We seek the biaxial strain in the (001) plane for which the calculated volume per atom of BaCu2S2 (I4/mmm) equals 18.45 Å³ within 0.07 Å³. All runs use PET-MAD-S 1.6 in UPET 0.3.1. Calculations are available only at the following settings: -3, -1.5, 0, +1.5 and +3 %.

We begin at +3 %, which yields 19.61 Å³. The value so far is too high. Since stretching a crystal usually gives it more volume, the next setting is 0 %, which gives 19.01 Å³. A straight line through the last two runs reaches the target at about −2.8 %. The nearest available setting is −3 %, which gives 18.30 Å³. With the target enclosed by the runs at −3 % and 0 %, we run at −1.5 %, which lies between them, and obtain 18.66 Å³. Thus no setting qualifies. The target of 18.45 Å³ is bracketed by −3 % and −1.5 %, adjacent in the list of settings, and both fall outside the tolerance. Closest: −3 %, with 18.30 Å³. Linear interpolation between the two results: about −2.4 %.